## Which of the crystals of space group Cm that contain tellurium has the wanted longitudinal speed of sound

Among 12 crystals of space group Cm that contain tellurium, I looked for one with a longitudinal speed of sound of 3.235 km/s, within 0.050 km/s. I calculated the longitudinal speed of sound with PET-OMat-S in UPET, one candidate at a time.

Earlier calculations give the mean nearest-neighbour distance for all candidates. I list them below.

```
candidate     mean nearest-neighbour distance (Å)
ZnCdHg3Te4Se                                2.736
Zn4Be2Te3Se3                                2.429
Nb5TeSeS2                                   2.593
ZnCd4Te2Se2S                                2.608
Ge2Sn2Te3Se                                 2.834
Zn3CdHgTe5                                  2.717
Ag4TeSeS4                                   2.610
ZnInAgTe3                                   2.718
Mg3Be2CdTe6                                 2.612
Ge6Te5Se                                    2.790
Cd2Hg3Te4Se                                 2.812
Sn4Te2SeS5                                  2.678
```

Among crystals of space group Cm that contain tellurium, the earlier calculations mostly pair a larger mean nearest-neighbour distance with a lower longitudinal speed of sound. I applied this rule only to crystals of space group Cm that contain tellurium when choosing the next candidate.

I started with ZnCd4Te2Se2S, whose longitudinal speed of sound came out as 3.497 km/s.

To bring the value down, I turned to a crystal with a larger mean nearest-neighbour distance. That was Sn4Te2SeS5, at 2.678 Å, which gave 3.476 km/s.

The value lies above the target, so I went on to ZnInAgTe3, whose mean nearest-neighbour distance is larger (2.718 Å). It gave 3.179 km/s.

A linear estimate from the last two results points to a mean nearest-neighbour distance of about 2.710 Å. Among those left, Zn3CdHgTe5 with 2.717 Å comes closest, and its result was 3.251 km/s.

That matches the target of 3.235 km/s within the tolerance, which makes this crystal the one sought. The search took four runs.